Among 13 crystals of space group P-4m2, we searched for one with a minimum direct gap of 1.009 eV to within 0.100 eV. Each candidate was calculated in turn with LDA as implemented in VASP. For each candidate, the mean nearest-neighbour distance has been calculated previously. The values are collected below.

| candidate | mean nearest-neighbour distance (Å) |
|---|---|
| AlGaIn2P4 | 2.4015 |
| ZnCdTe2 | 2.6560 |
| Al3InSb4 | 2.6740 |
| AlInAs2 | 2.4940 |
| GaAlAs2 | 2.4368 |
| AlGaIn2As4 | 2.4912 |
| Al2Ga4Sb3P3 | 2.4441 |
| Ga6AsP5 | 2.3465 |
| AlB3N4 | 1.6134 |
| HfTiO4 | 1.9702 |
| Ga2AsP | 2.3685 |
| ZrHf4TiSi2O16 | 1.7984 |
| AlGaIn2N4 | 1.9790 |

Earlier results for crystals of space group P-4m2 show that those with a larger mean nearest-neighbour distance mostly have a smaller minimum direct gap. This trend guides the choice of candidates.

The first calculation, for AlB3N4, gave 3.367 eV.

To lower the result, the next candidate needed a larger mean nearest-neighbour distance. Ga6AsP5, with 2.3465 Å, gave 1.335 eV.

Drawing a straight line through the last two results gives a mean nearest-neighbour distance of about 2.4641 Å for the target. We chose Al2Ga4Sb3P3, at 2.4441 Å, and obtained 0.270 eV.

A linear estimate from the last two results places the target near a mean nearest-neighbour distance of 2.3764 Å. The closest remaining candidate is Ga2AsP (2.3685 Å), which gave 1.113 eV.

A linear estimate based on the last two results points to a mean nearest-neighbour distance of about 2.3778 Å. The next candidate was therefore AlGaIn2P4, at 2.4015 Å, which gave 1.295 eV.

AlGaIn2P4 did not follow the rule of thumb, since its result lay further from the target. The mean nearest-neighbour distance is thus only a partial guide. To lower the result, the next candidate needed a larger mean nearest-neighbour distance. GaAlAs2, with 2.4368 Å, gave 1.049 eV.

It is therefore the crystal that was looked for. The search required six runs.